Adjusting the volume per atom of Al2PN (P3m1) by pressure

This section follows a search for the pressure at which the volume per atom of Al2PN (P3m1) equals 13.53 Å³ within 0.07 Å³, using r2SCAN in VASP. Runs exist for 0, 5, 10 and 15 GPa and for no other settings, so the question has to be answered on this grid.

Our first run is at 0 GPa. It gives 14.94 Å³.

As pressure lowers the volume per atom, and the present value is too high, the search moves towards 10 GPa. With this setting we obtain 13.92 Å³.

Drawing a straight line through the last two results, we expect the target near 13.8 GPa. We run the closest available setting, 15 GPa, and obtain 13.51 Å³.

With this value inside the tolerance, the search is complete after three runs.